Screening of crystals of space group Pmmm for a set mean nearest-neighbour distance

Here, 12 crystals of space group Pmmm are candidates, and the task is to find one whose mean nearest-neighbour distance is 2.96 Å, within 0.03 Å. Mean nearest-neighbour distance is calculated for each in turn with r2SCAN in VASP 6.6.1. Below, the known mean atomic mass is given for each candidate.

| candidate | mean atomic mass (u) |
|---|---|
| Co2PdRuSi8 | 45.84 |
| SnSiO4 | 35.13 |
| SiGeSn2O8 | 38.84 |
| Co2PtRuSi8 | 53.22 |
| Hf2SiSnO8 | 52.65 |
| V2Ni5Pd5 | 77.29 |
| Nb3Ru4Mo | 97.37 |
| AlNiCuIr | 85.36 |
| BaSrCeSnO6 | 57.98 |
| V12AlSn3 | 62.15 |
| Co2NiRuSi8 | 41.86 |
| Ba2AuSbSe4 | 113.66 |

The choice is guided by earlier results for crystals of space group Pmmm: those with a higher mean atomic mass mostly have a larger mean nearest-neighbour distance.

1. Starting with V12AlSn3, the mean nearest-neighbour distance comes out as 2.48 Å.
2. Since the result is too low, Nb3Ru4Mo is chosen for its higher mean atomic mass (97.37 u). It gives 2.70 Å.
3. Too low. Next comes Ba2AuSbSe4, whose mean atomic mass is higher at 113.66 u, and it gives 2.97 Å.

With the target of 2.96 Å met within the tolerance, this crystal is the one that was looked for.